For 15 crystals that contain oxygen, a mean nearest-neighbour distance of 2.00 Å is sought, within 0.03 Å. One candidate at a time is calculated, using PBE in VASP. For each candidate, the mean atomic mass is known in advance. The values are as follows.

```
candidate          structure  mean atomic mass (u)
Al2O3                    R3m                  20.4
Sr2Zr2Se5O              Amm2                  76.9
ScTaO4                 I-4m2                  48.3
LaYCr2O6                  R3                  42.8
Ba3CdP2O              P4/mmm                  86.0
LiInO                 P4_222                  45.9
CsKBrNO8               I-4m2                  32.8
LiTi2BiO6               Pmm2                  40.8
Rb2Zr2O5              P4/mmm                  48.2
Cu2HgSnO4              I-42m                  63.8
Mg4NbAlO8                I-4                  24.7
TiInO3      cubic perovskite                  42.1
TiSi3O8                 P2/m                  21.7
GaInSn2O6                 R3                  51.8
Ta3NbO10                Amm2                  56.8
```

Earlier results are available for crystals that contain oxygen. They show that those with a higher mean atomic mass mostly have a larger mean nearest-neighbour distance, and the candidates are chosen accordingly. First, Rb2Zr2O5 is calculated. The result is 2.26 Å. Too high a value is found. Next comes Mg4NbAlO8, whose mean atomic mass is lower, at 24.7 u. The result is 1.86 Å. By a linear estimate, a mean atomic mass of about 32.9 u is needed. The closest remaining candidate is CsKBrNO8 (32.8 u). The result is 1.77 Å. Against the rule of thumb, CsKBrNO8 led away from the target. Clearly, the mean atomic mass does not decide everything. Further candidates are tried. We need a higher mean atomic mass and take LiInO, with 45.9 u. It returns 1.98 Å. This is the crystal that was looked for, and the search ends.